Volume per atom of Ca3WO6 (R-3) and the biaxial strain in the (0001) plane required for a given value

The task is to find the biaxial strain in the (0001) plane at which Ca3WO6 (R-3) has a volume per atom of 13.42 Å³, to within 0.03 Å³. The answer is sought through PBEsol calculations in Quantum ESPRESSO 7.5. Results can be obtained at -2, -1, 0, +1 and +2 % and at no other setting.

A first run at 0 % gives 13.70 Å³.

It is known that stretching a crystal usually gives it more volume. With the current value too high, the appropriate next setting is therefore −2 %, giving 13.44 Å³.

This falls within the tolerance of the target, so the search ends.